## Dependence of the band gap of WMoTe4 (P-6m2) on biaxial strain in the (0001) plane

The target is a band gap of 0.68 eV for WMoTe4 (P-6m2), to within 0.01 eV. The setting varied is biaxial strain in the (0001) plane, and each run uses LDA in GPAW. The crystal structures had been relaxed with rev-vdW-DF2 before these calculations. Of all possible settings, only -2.25, -1.5, -0.75 and 0 % are covered by calculations.

The search begins at 0 %, with a result of 0.73 eV. Too high a value at the very first setting, which lies at one end of the range, leaves settings on one side only. Of these, -1.5 % is tried next and gives 0.66 eV. Drawing a straight line through the two latest results puts the target near -1.07 %. At -0.75 %, the nearest setting, the result is 0.69 eV. That result meets the target of 0.68 eV within the tolerance, so no further runs are needed.